## Finding a target maximum zone-centre phonon frequency without LO shift in crystals that contain ruthenium

Among 12 crystals that contain ruthenium, we look for a maximum zone-centre phonon frequency without LO shift of 597 cm⁻¹ within 20 cm⁻¹. Candidates are run one after another, with PET-OMat-S in UPET 0.3.1.

The table lists the known mean atomic mass of every candidate.

\begin{tabular}{lrr}
\hline
candidate & structure & mean atomic mass (u) \\
\hline
NiIrRuGe & P4mm & 106.15 \\
MnGaPtRu & F-43m & 105.20 \\
IrRuSiGe & P2\_1 & 98.50 \\
ZrHfRu3N5 & Imm2 & 64.30 \\
Co2Ni3PdRu2 & Pmm2 & 75.31 \\
Al7Co2Cu3Ru2 & P4mm & 49.97 \\
NbV2RuO8 & C2/m & 35.32 \\
YRu3SiSn & P-6m2 & 89.82 \\
NiAg2Ru & P4/mmm & 93.88 \\
Mg2Ni4RhRuC2 & I4/mmm & 51.14 \\
Ti2NbRu3 & P4/mmm & 81.97 \\
Al4CoPtRu2 & P4/mmm & 70.51 \\
\hline
\end{tabular}

Earlier results for crystals that contain ruthenium show that a higher mean atomic mass mostly goes with a lower maximum zone-centre phonon frequency without LO shift. This guides the choice.

1. We calculate IrRuSiGe first and get 419 cm⁻¹.
2. Below target. Ti2NbRu3 has a lower mean atomic mass, 81.97 u, and gives 326 cm⁻¹.
3. Ti2NbRu3 goes the wrong way, against the rule of thumb. The mean atomic mass alone does not decide the result. Since the result is too low, the next candidate has a lower mean atomic mass: Mg2Ni4RhRuC2, at 51.14 u, giving 779 cm⁻¹.
4. A line through the last two points suggests a mean atomic mass of roughly 63.53 u. Among those left, ZrHfRu3N5 is closest at 64.30 u and gives 601 cm⁻¹.

That is the crystal we were after. The search ends.